## Tuning the mean nearest-neighbour distance of Zr2TaNbSi4 (P2/m) through the biaxial strain in the (100) plane

For Zr2TaNbSi4 (P2/m), I determine with PBEsol calculations in VASP 6.6.1 the biaxial strain in the (100) plane at which the mean nearest-neighbour distance comes to 2.575 Å within 0.001 Å. Calculations were feasible at -2, -1, 0, +1 and +2 % and at no other setting.

A first calculation at 0 % results in 2.585 Å. At this point my result was too high. It is known that stretching a crystal usually moves its atoms apart, so the next setting I chose was −1 %, and it yielded 2.581 Å. Following a straight line through the last two runs, the target should lie near −2.5 %. The nearest available setting, −2 %, gives 2.575 Å. This is close enough to 2.575 Å to meet the tolerance, and I stopped there.